We search 10 crystals that contain germanium for a band gap of 4.44 eV within 0.20 eV. The band gap of each candidate is calculated separately with SCAN in GPAW 26.7.0. Before these calculations, the structures were relaxed with PBE.

For all candidates, the mean atomic mass is known in advance, as listed below.

<table>
<tr><th>candidate</th><th>structure</th><th>mean atomic mass (u)</th></tr>
<tr><td>Ge7Sn</td><td>R3</td><td>78</td></tr>
<tr><td>ZnGeN2</td><td>R-3m</td><td>42</td></tr>
<tr><td>HfGeO4</td><td>P-4m2</td><td>53</td></tr>
<tr><td>SiGeO4</td><td>P6_3</td><td>27</td></tr>
<tr><td>TiGe2O6</td><td>C2</td><td>32</td></tr>
<tr><td>PdPtGe2</td><td>Pmn2_1</td><td>112</td></tr>
<tr><td>GeTe</td><td>WC type</td><td>100</td></tr>
<tr><td>Hf2GeO6</td><td>C2</td><td>58</td></tr>
<tr><td>GePb3C2</td><td>I-4m2</td><td>120</td></tr>
<tr><td>Si5GeSn2</td><td>R3m</td><td>56</td></tr>
</table>

Among crystals that contain germanium, a higher mean atomic mass mostly goes with a smaller band gap. This is known from earlier results. We use it to choose the next candidate. Candidate 1 is SiGeO4. Its band gap is 4.83 eV. The value lies above the target. The next choice is TiGe2O6, with a higher mean atomic mass of 32 u. It gives 4.53 eV. The crystal therefore meets the target. No further candidates were examined.